We now ask which of 11 films that contain zinc has a surface energy of 0.416 J/m², within 0.030 J/m². The surface energy is calculated with PBEsol in VASP, one candidate at a time.

Earlier calculations provide the mean nearest-neighbour distance of every candidate, which we collect here.

| candidate | crystal structure | film | mean nearest-neighbour distance (Å) |
|---|---|---|---|
| MgZn5O6(100) | C2 | 14.5 Å | 1.940 |
| Mg4ZnO5(110) | I4/m | 14.2 Å | 2.042 |
| K2Zn6O7(100) | P4_2/mnm | 10.8 Å | 2.012 |
| BaZnAsF(100) | P4/nmm | 8.4 Å | 2.495 |
| ZnHg4Te5(11-20) | R3m | 9.1 Å | 2.716 |
| Zn5TeSeS3(010) | Imm2 | 3.9 Å | 2.300 |
| ZnAl2(10-10) | CdI2 type | 12.1 Å | 2.704 |
| HfZn2SnO6(010) | P2_1/c | 8.0 Å | 1.956 |
| Na6ZnSn2(010) | C2/m | 8.1 Å | 2.910 |
| MgZnCdO3(11-20) | P3m1 | 10.0 Å | 1.966 |
| ZnSb(010) | Pbca | 11.5 Å | 2.599 |

In earlier results for films that contain zinc, crystals whose mean nearest-neighbour distance is larger mostly have a surface energy that is lower. This gives us a reasonable order in which to try the candidates. The calculation for MgZn5O6(100) comes first and gives 1.062 J/m². That lies above the target, so we look for a larger mean nearest-neighbour distance. The choice is BaZnAsF(100), whose mean nearest-neighbour distance is 2.495 Å, and the result is 0.616 J/m². A linear estimate gives a mean nearest-neighbour distance of about 2.744 Å. Among the remaining candidates, ZnHg4Te5(11-20) comes closest at 2.716 Å. It gives 0.175 J/m². From a linear estimate based on the last two runs, the target should lie at a mean nearest-neighbour distance near 2.595 Å. The closest candidate left is ZnSb(010), with 2.599 Å. Its result is 0.436 J/m². This crystal is the one we were looking for, so the search ends here.